Worked example: the share of Ca replaced by Mg at which Ca3WO6 (P2_1/c) reaches a given volume per atom

At what share of Ca replaced by Mg does the volume per atom of Ca3WO6 (P2_1/c) reach 11.132 Å³, to within 0.100 Å³? We answer this with calculations using MACE-MPA-0 in MACE 0.3.16. Only the settings 0, 33.3, 66.7, 83.3 and 100 % can be computed. Intermediate values are not available.

The opening run is made at 83.3 %, and it returns 11.391 Å³. Since the result is too high and its trend is not yet known, a second calculation is carried out at 100 %, giving 10.750 Å³. The neighbouring settings 83.3 % and 100 % give results on either side of the target of 11.132 Å³, and neither is within the tolerance. Of the two, 83.3 % comes closer, with 11.391 Å³. If the result varied linearly between them, the target would be reached at about 90 %.